Looking among crystals that contain zinc for one with the wanted minimum optical phonon frequency

Which of these 9 crystals that contain zinc has a minimum optical phonon frequency of 38.6 cm⁻¹, within 3.0 cm⁻¹? To find out, I calculate the minimum optical phonon frequency for one candidate at a time with PET-OMAD-S in UPET. Earlier calculations give the bulk modulus for every candidate, as follows:

```json
[
  {"candidate": "ZnHgS2 (R3m)", "bulk modulus (GPa)": 65.4},
  {"candidate": "ZnCd2TeSe2 (P3m1)", "bulk modulus (GPa)": 50.2},
  {"candidate": "Zn4Te2SeS (R3m)", "bulk modulus (GPa)": 55.9},
  {"candidate": "Zn2CdHg3Se3S3 (P31m)", "bulk modulus (GPa)": 58.3},
  {"candidate": "MgZnCu2 (Heusler)", "bulk modulus (GPa)": 93.1},
  {"candidate": "ZnBeS2 (I-42d)", "bulk modulus (GPa)": 83.7},
  {"candidate": "LiZnAs (half-Heusler)", "bulk modulus (GPa)": 57.6},
  {"candidate": "ZrZnCu2S4 (I-42m)", "bulk modulus (GPa)": 82.2},
  {"candidate": "Zn2Cd2TeSe3 (Cm)", "bulk modulus (GPa)": 51.3}
]
```

The choice was guided by earlier results for crystals that contain zinc, where those with a higher bulk modulus mostly had a higher minimum optical phonon frequency.

I started with ZnBeS2, which gave 112.7 cm⁻¹.

That is too high, so the next candidate has a lower bulk modulus: ZnHgS2, with 65.4 GPa. It gave 39.6 cm⁻¹.

Since that is close enough to 38.6 cm⁻¹, this crystal is the one the search was meant to find, and the search ends after two runs.